Among 13 crystals that contain scandium, which one has a band gap of 4.09 eV to within 0.08 eV? We calculate the band gap with PBEsol in VASP, taking one candidate at a time.

For each candidate, the formation energy is already known from earlier calculations, and we list it below.

| candidate | formation energy (eV/atom) |
|---|---|
| ScNbAlGaSb2 (Cm) | -0.34 |
| ScVInC (P-6m2) | -0.49 |
| Sc9AlIn2N12 (C2/m) | -1.62 |
| ScTaO4 (Pmn2_1) | -3.16 |
| LaSc2BiO6 (P-3m1) | -2.96 |
| Sc2InN3 (Immm) | -1.30 |
| La2Sc8AlInN12 (C2/m) | -1.58 |
| Sc5Al2Sb7 (C2/m) | -0.61 |
| ScAgO2 (R3m) | -2.23 |
| Sc4AlGa2InN8 (Cm) | -1.19 |
| Sc4Ga3InN8 (P2/m) | -1.02 |
| YScGe (I4/mmm) | -0.80 |
| SmScIr4 (F-43m) | -0.64 |

The search is guided by a trend seen in earlier results for crystals that contain scandium, namely that those with a higher formation energy mostly have a smaller band gap. The first candidate is Sc5Al2Sb7. Its band gap is 0.00 eV. Since the value is too low, we choose ScTaO4, which has a lower formation energy of -3.16 eV/atom. The calculation yields 4.06 eV. With 4.06 eV, ScTaO4 lies within the tolerance, and the search ends after two runs.